## Screening elemental crystals for a target elastic constant C12

We have 8 elemental crystals. We want one with an elastic constant C12 of 44.56 GPa, give or take 6.00 GPa. Each candidate is calculated in turn, using WC in SIESTA.

The table below lists the mean nearest-neighbour distance for each candidate. These values come from earlier calculations.

```
candidate      mean nearest-neighbour distance (Å)
Mg (I4/mmm)                                  3.086
Rh (fcc)                                     2.683
Sn (diamond)                                 2.845
Li (bcc)                                     2.967
Si (P6_3/mmc)                                2.361
C (P6_3/mmc)                                 1.548
Ta (bcc)                                     2.844
Fe (fcc)                                     2.418
```

We can use a trend seen in elemental crystals. Those with a larger mean nearest-neighbour distance mostly have a lower elastic constant C12.

Candidate one is Rh, with a result of 207.05 GPa. Since the value exceeds the target, the next candidate should have a larger mean nearest-neighbour distance. This is Mg, at 3.086 Å, which yields 40.73 GPa. So this is the crystal that matches the target of 44.56 GPa. The search ends.